### Locating the share of Cl replaced by Br at which PdPtCl4 (single layer) attains a target electron affinity

Objective: the share of Cl replaced by Br at which PdPtCl4 (single layer) has an electron affinity of 4.584 eV, to within 0.008 eV. Method: HSE06 as implemented in the unnamed plane-wave code. Geometries were taken from a preceding PBEsol relaxation. Calculations are available only at the following settings: 0, 25, 50 and 87.5 %.

An initial run at 87.5 % gives 4.419 eV. An extreme setting was tried first. Its result was too low, which leaves only the settings on one side of it. Of these, 25 % is run next and gives 4.500 eV.

The target is not yet reached, though the direction is correct. At 0 % the result is 4.588 eV. This meets the target of 4.584 eV within tolerance, and the search stops.